ZnTe (zinc blende): setting the minimum direct gap by pressure

Goal of this search: a minimum direct gap of 1.622 eV for ZnTe (zinc blende), with a tolerance of 0.020 eV. The setting varied is pressure. Calculations use PBEsol in Quantum ESPRESSO. For this search, the available settings are 0, 1.5, 3 and 4.5 GPa. Values in between cannot be calculated.

At 0 GPa, the first run gives 1.267 eV. The first run used the setting at one end of the range. Its result was too low. Only settings on one side remain, so 3 GPa comes next. It gives 1.509 eV.

By a straight line through the last two points, the target lies at about 4.4 GPa. The run at 4.5 GPa, the nearest setting, gives 1.619 eV. Close enough. The target of 1.622 eV is reached, and the search ends after three runs.

The table below lists every run described above, in the order in which it was made.

\begin{tabular}{lr}
\hline
pressure (GPa) & minimum direct gap (eV) \\
\hline
0 & 1.267 \\
3 & 1.509 \\
4.5 & 1.619 \\
\hline
\end{tabular}